**Looking for the shear strain between [001] and [110] that gives SiO2 (P4_12_12) the wanted minimum direct gap**

We want the minimum direct gap of SiO2 (P4_12_12) at 6.18 eV, within 0.01 eV, and need the shear strain between [001] and [110] that gets us there. Method: rMS-RPBEl, program: VASP 6.6.1. The available settings are limited to 0, +1.5, +3 and +4.5 %, and the answer must be sought among these.

First run at +4.5 %: 6.13 eV.
Since the first run already used an extreme setting and its value was too low, the search can only move one way. +3 % is next and gives 6.18 eV.
That matches 6.18 eV within the tolerance. Search finished.